### Locating the strain along [001] under uniaxial stress at which Zn2GeSnO6 (C2/m) reaches the wanted density

At which strain along [001] under uniaxial stress does the density of Zn2GeSnO6 (C2/m) come to 5.958 g/cm³, within 0.008 g/cm³? We answer this with rigid-ion Morse runs in LAMMPS. We can run the calculations only at -2, -1, 0, +1 and +2 %.

First run at 0 %: 6.040 g/cm³.

So far the value is too high, and stretching a crystal usually lowers its density. This points to +2 % as the next setting. It gives 5.958 g/cm³. This meets the target of 5.958 g/cm³, so no further runs are needed.